In this exercise we look for the thickness of a film with (0001) faces at which AlN (P6_3/mmc) has an electron affinity of 2.148 eV, within 0.010 eV. The calculations are done with PBEsol in CP2K 2026.2. The setting cannot be varied freely here, because results can be obtained at 6.3, 8.4, 10.5 and 12.6 Å and at no other values.

The first run, at 12.6 Å, gives 1.924 eV. The first run sat at the very edge of the available settings, and its value came out too low. That leaves only one direction in which to move, so the next run uses 10.5 Å. The result is 1.972 eV.

We are closer but not yet there, so we continue in the same direction to 8.4 Å, where we find 2.044 eV. Since the last step helped but fell short, we go on to 6.3 Å, which gives 2.148 eV. The result lies within the tolerance, and the search for 2.148 eV is complete after four runs.

The following table brings the runs together in the order in which they were made, so the steps of the exercise can be followed at a glance.

| thickness (Å) | electron affinity (eV) |
|---|---|
| 12.6 | 1.924 |
| 10.5 | 1.972 |
| 8.4 | 2.044 |
| 6.3 | 2.148 |